At which share of P replaced by As does the lattice parameter c of B2PN (P3m1) reach 5.0358 Å, to within 0.0080 Å? Calculations with PBE in Quantum ESPRESSO answer the question. The available runs cover 0, 33.3, 66.7 and 100 % and nothing in between.

We start at 33.3 % and obtain 4.9265 Å. The value is below the target. One point gives no direction, so we try 0 % next and get 4.8712 Å. Treating the change between the last two runs as linear, we expect the target near 99 %. The run at 100 %, the nearest available, gives 5.0340 Å. This result falls inside the tolerance, and the search stops here.